**Adjusting the mean nearest-neighbour distance of Ru2Mo (C2/m) by varying the strain along [100] under uniaxial stress**

The task is to find the strain along [100] under uniaxial stress at which Ru2Mo (C2/m) has a mean nearest-neighbour distance of 2.656 Å, allowing a deviation of 0.001 Å. To do so, we perform calculations with PET-OMat-S in UPET. The available settings are limited to 0, +1, +2 and +3 %, and the answer must be sought among these.

A first calculation is made at +2 %. The result is 2.664 Å. Our result is too high, and we use what is known to decide the next step. As stretching a crystal usually moves its atoms apart, the appropriate setting is +1 %. With it we obtain 2.656 Å. With this result the target is met within the tolerance. In total the search required two runs.